# Finding the biaxial strain in the (001) plane that gives LaRh2As2 (P4/nmm) the density I want

The question is at which biaxial strain in the (001) plane the density of LaRh2As2 (P4/nmm) reaches 9.108 g/cm³, within 0.010 g/cm³, and PET-OMAD-S calculations in UPET are used to find it. The choice is restricted to -1.5, -0.75, 0, +0.75 and +1.5 %, since those are the only settings at which runs can be made.

The first run, at −0.75 %, gives 9.057 g/cm³. At this point the result is too low. We know that stretching a crystal usually lowers its density, so the search moves to −1.5 %, and that run gives 9.111 g/cm³. That falls within the tolerance, so no further runs are needed. For exactly 9.108 g/cm³, the interpolation between runs points to roughly −1.458 %.